**Tuning the uniaxial stress of AlCuAg2 (P3m1) by strain along [11-20] under uniaxial stress**

Calculations with EAM in LAMMPS were used to determine at which strain along [11-20] under uniaxial stress the uniaxial stress of AlCuAg2 (P3m1) came to -1.727 GPa, within 0.200 GPa. Runs could be performed only at -1.6, -0.8, +0.8 and +1.6 %.

Starting at -0.8 %, the first result was -0.867 GPa.

At this stage the result was too high. It is known that more stretching needs more tensile stress, so the search moved to -1.6 %. There the value was -1.839 GPa.

This met the target within the tolerance, which concluded the search.